This search looks for the biaxial strain in the (110) plane that brings the mean nearest-neighbour distance of ZnS (zinc blende) to 2.343 Å within 0.001 Å. All runs use r2SCAN in VASP. The available settings were limited to -2, -1, 0, +1 and +2 %.

At 0 %, the first run yields 2.333 Å. It is known that stretching a crystal usually moves its atoms apart. With the current value too low, this points to +2 %, and the result there is 2.345 Å. Next comes +1 %, lying between 0 % and +2 %, whose results enclose the target. It gives 2.339 Å. No available setting reaches the target of 2.343 Å within the tolerance. It lies between the results for the neighbouring settings +1 % and +2 %, but neither comes close enough. The closest is +2 %, with 2.345 Å, and a straight line between the two results reaches 2.343 Å at about +1.7 %.